Among 8 crystals of two elements, the search looks for an estimated Vickers hardness of 19 GPa, allowing 1 GPa. Each candidate is calculated separately with SevenNet-l3i5+D3(BJ) in SevenNet 0.13.0. The table lists the bulk modulus of every candidate, taken from earlier calculations.

```
candidate,bulk modulus (GPa)
AlAs (wurtzite),73
SiC (wurtzite),223
GaAs (wurtzite),63
InAs (wurtzite),54
AlAs (zinc blende),73
BAs (zinc blende),130
InAs (zinc blende),55
SiC (P6_3mc),217
```

The search is guided by earlier results for crystals of two elements, in which a higher bulk modulus mostly came with a higher estimated Vickers hardness.

Run 1: AlAs (wurtzite), with an estimated Vickers hardness of 4 GPa. The result falls short of the target. Next comes SiC (wurtzite), whose bulk modulus is higher at 223 GPa. Result: 19 GPa. This matches 19 GPa within the tolerance. The search ends here.